**Adjusting the shear strain between [110] and [001] to reach a required minimum direct gap of Cd5Te4Se (I-4)**

A minimum direct gap of 1.05 eV, within 0.01 eV, is targeted for Cd5Te4Se (I-4) by varying the shear strain between [110] and [001]. All runs were made in VASP with r2SCAN. Only a fixed set of settings can be used for the runs, namely 0, +2.25, +4.5 and +6.75 %.

Starting at 0 %, the result is 1.09 eV. The first run was made at an extreme of the available settings, and its result was too high. Only settings on one side therefore remain, so +2.25 % was tried next. This gave 1.04 eV. With this, the tolerance is satisfied and the search was stopped.